**Selecting a crystal with a set bulk modulus from crystals that contain barium**

The search covers 8 crystals that contain barium and looks for a bulk modulus of 33.36 GPa within 1.00 GPa. Each candidate is calculated in turn with PBEsol in Quantum ESPRESSO. Earlier calculations give the mean nearest-neighbour distance of each candidate:

| candidate | mean nearest-neighbour distance (Å) |
|---|---|
| Ba2MgWSe6 (Fm-3m) | 2.71 |
| Ba2MgWS6 (Fm-3m) | 2.58 |
| BaCd (CsCl type) | 3.60 |
| BaSO4 (F-43m) | 1.74 |
| Ba3MgS4 (Pm-3m) | 3.08 |
| BaGe (Cmcm) | 3.01 |
| BaCdF4 (R-3m) | 2.39 |
| Ba3PbTe4 (Pm-3m) | 3.42 |

In earlier results on crystals that contain barium, mean nearest-neighbour distances and bulk moduli mostly move in opposite directions, a larger mean nearest-neighbour distance going with a lower bulk modulus. The search relies on this. First, BaSO4 is calculated. Its bulk modulus is 50.40 GPa. Too high. A candidate with a larger mean nearest-neighbour distance is next, BaCdF4 (2.39 Å), which gives 79.13 GPa. For BaCdF4, the result moved the wrong way despite its mean nearest-neighbour distance, so the rule of thumb is not exact. The search goes on. Next, with a larger mean nearest-neighbour distance: Ba3PbTe4 (3.42 Å), giving 34.05 GPa. This crystal is the match, found after three runs.